For AlGaIn2Sn8P4 (P-6m2), the strain along [0001] under uniaxial stress is sought at which the transverse strain amounts to 0.68 %, with a tolerance of 0.06 %. Calculations with PET-OMAD-S in UPET serve to find it. The settings open to calculation are restricted to -1.5, -0.75, +0.75 and +1.5 %.

A value of -0.51 % results from the first run, at +1.5 %. Because the current result is too low and a crystal that is stretched in one direction usually shrinks across it, the search proceeds to -0.75 %. The value found there is 0.39 %. A straight line drawn through the last two points meets the target at about -1.48 %. The next run is carried out at the nearest available setting, -1.5 %, with the result 0.71 %. This value lies within the tolerance of the target, so the search is concluded after three runs.